### Strain normal to the plane of RuSb2 (Pnnm) versus biaxial strain in the (001) plane: search for a target value

The strain normal to the plane of RuSb2 (Pnnm) should reach −1.0 %, within 0.1 %. The biaxial strain in the (001) plane needed for this is found by SCAN calculations in VASP 6.6.1. The available settings are limited to -2.4, -1.2, +1.2 and +2.4 %.

A first run at +2.4 % gives −1.2 %.
As the value is too low and a crystal that is stretched in a plane usually gets thinner across it, the next run uses −1.2 %. The result is 0.7 %.
The results at −1.2 % and +2.4 % bracket the target. A run at +1.2 %, between them, gives −0.6 %.
With the target of −1.0 % falling between the results for the neighbouring settings +1.2 % and +2.4 %, and neither within tolerance, the search ends without a match. The best available setting is +2.4 %, giving −1.2 %. The target would be reached at about +2.0 % on a straight line between the two.